# Screening sheets that contain selenium for a particular electron affinity

Among 8 sheets that contain selenium, the search is for a crystal with an electron affinity of 4.676 eV, allowing 0.050 eV. Each candidate's electron affinity is computed in turn with PBEsol+D3(BJ) in PySCF. All structures entered the calculations already relaxed, the relaxation having been done with PBE+D3(BJ). For each candidate, the band gap is already known from previous calculations:

| candidate | form | band gap (eV) |
|---|---|---|
| InSe | 2 layers | 0.947 |
| In2SeS | 2 layers | 1.107 |
| Bi2Se3 | 2 layers | 0.466 |
| GeSnSe2S2 | 2 layers | 0.171 |
| SnSeS | single layer | 0.874 |
| BiSb3Te4Se2 | 2 layers | 0.392 |
| GaSe | turned 180°, Se over Ga | 1.385 |
| Al2SeS | single layer | 1.930 |

The choice of candidates is guided by a trend seen in earlier results for sheets that contain selenium, in which a larger band gap is mostly accompanied by a smaller electron affinity. Calculated first, SnSeS has an electron affinity of 5.314 eV. The result exceeds the target, and the search turns to a larger band gap. The choice is GaSe, at 1.385 eV, which yields 4.040 eV. Linear estimation gives a band gap of about 1.130 eV for the target. Among the candidates left, In2SeS lies nearest at 1.107 eV, and its result is 4.719 eV. That matches the target of 4.676 eV, so this crystal is the one being looked for.